# Matching a target maximum zone-centre phonon frequency without LO shift within a set of crystals of space group P-3m1

The task is to pick out, from 12 crystals of space group P-3m1, one that has a maximum zone-centre phonon frequency without LO shift of 129.2 cm⁻¹ within 10.0 cm⁻¹. We calculate the maximum zone-centre phonon frequency without LO shift for a single candidate at a time with PET-OMat-S, run in UPET.

The volume per atom of each candidate is already known from earlier calculations, and the table below lists it.

```
candidate	volume per atom (Å³)
NbAl2Ru3	14.4
Zr4Sn2CN	17.8
Cs2MnPtI6	41.4
ZrMoN2	11.2
Zr2InS3	22.3
Al6Cu2Pt	16.6
Ti2InS3	19.4
Ta4V6GaSi	15.0
Hf2InS3	22.3
Al6Co2Ni	15.1
HfMo2N3	10.7
NbMoN2	10.6
```

For crystals of space group P-3m1, earlier results suggest that a larger volume per atom usually goes together with a lower maximum zone-centre phonon frequency without LO shift. This gives us a useful hint about which candidate to try next.

For Ti2InS3, the first candidate, the result is 358.9 cm⁻¹.

This is too high, so we next try a crystal with a larger volume per atom: Cs2MnPtI6, whose volume per atom is 41.4 Å³. It gives 127.5 cm⁻¹.

This crystal therefore meets the target of 129.2 cm⁻¹ within the tolerance, and the search stops after two runs.